### Screening crystals of space group P6_222 for a target formation energy

This section follows a search through 10 crystals of space group P6_222 for a formation energy of −3.58 eV/atom, with a tolerance of 0.20 eV/atom, where each candidate was calculated in turn with r2SCAN in VASP.

For each candidate, the mean nearest-neighbour distance is already known from previous calculations and is shown below.

| candidate | mean nearest-neighbour distance (Å) |
|---|---|
| SiS2 | 2.136 |
| TaGe2 | 2.660 |
| TiO2 | 1.812 |
| WPb2 | 2.964 |
| BeF2 | 1.545 |
| SiO2 | 1.609 |
| CdF2 | 2.122 |
| SiSe2 | 2.298 |
| WAs2 | 2.705 |
| WSn2 | 2.900 |

Earlier results for crystals of space group P6_222 show that those with a larger mean nearest-neighbour distance mostly have a higher formation energy, and this guided the choice of candidates.

Starting with SiSe2, the calculation yields −0.23 eV/atom. To bring the value down, the search moves to a smaller mean nearest-neighbour distance and takes BeF2 (1.545 Å), which gives −3.51 eV/atom. The value is close enough to −3.58 eV/atom to identify this crystal as the one sought, after two runs.